## Dependence of the maximum zone-centre phonon frequency without LO shift of ScN (rock salt) on biaxial strain in the (111) plane

At what biaxial strain in the (111) plane does the maximum zone-centre phonon frequency without LO shift of ScN (rock salt) come to 288.3 cm⁻¹, within 4.0 cm⁻¹? Calculations with PBEsol in SIESTA 5.4.2 answer this. The runs are restricted to 0, +1, +2 and +3 %.

Run one, at 0 %, gives 310.0 cm⁻¹. Since the result at the extreme setting was already too high, the search continues on the one remaining side with +2 %, which gives 280.7 cm⁻¹. The runs at 0 % and +2 % enclose the target, and +1 %, lying between them, gives 301.1 cm⁻¹. The target of 288.3 cm⁻¹ lies between the results for the adjacent settings +1 % and +2 %, neither of which is within the tolerance. The search therefore ends without a match. The nearest result, 280.7 cm⁻¹, belongs to +2 %, and linear interpolation places the target at about +1.6 %.